# Which value of the biaxial strain in the (010) plane gives Cu2Ir2W3Mo (Pm) the required volume per atom

We want the biaxial strain in the (010) plane that brings the volume per atom of Cu2Ir2W3Mo (Pm) to 14.70 Å³, with a tolerance of 0.06 Å³. To find it, we run calculations with PBEsol in VASP at several settings. Keep in mind that results can be obtained for -3, -1.5, 0, +1.5 and +3 % only, so those are the settings we can check.

At 0 %, the first calculation gives 14.20 Å³. The current value is too low, and stretching a crystal usually gives it more volume. Both together point to +3 % as the next setting. Running it gives 14.74 Å³. That is close enough to the target of 14.70 Å³, and we can stop.